## The share of Co replaced by Ir needed for a target lattice parameter a in Co9CuAg2 (Pm)

Goal: find the share of Co replaced by Ir that brings the lattice parameter a of Co9CuAg2 (Pm) to 6.469 Å, give or take 0.020 Å. Method: PBEsol, code: the unnamed code. The setup allows runs at 0, 11.1, 66.7, 77.8 and 100 % and at nothing in between.

Our first setting is 66.7 %. It gives 6.267 Å. We are below the target and do not yet know which way to move. So the next run is at 11.1 %, which gives 6.066 Å. The value moved away from the target, so we switch sides and run at 77.8 %. The result is 6.296 Å. We moved in the right direction, just not far enough. The next run is at 100 %, further on, and gives 6.464 Å. This is close enough to the target of 6.469 Å, and the search stops after four runs.